Finding the strain along [0001] under uniaxial stress that gives HfPdO3 (R-3) the wanted density

Let's find which strain along [0001] under uniaxial stress brings the density of HfPdO3 (R-3) to 8.81 g/cm³, within 0.01 g/cm³. The calculations use r2SCAN in the unnamed code. We can only run the calculation at a fixed set of settings, namely 0, +1, +2 and +3 %.

At 0 %, the first calculation comes out at 8.84 g/cm³. The value so far is too high. We know that stretching a crystal usually lowers its density, so the next setting should lie on the side that corrects this. That points to +1 %, which gives 8.80 g/cm³. This is close enough to the target of 8.81 g/cm³, and we can stop.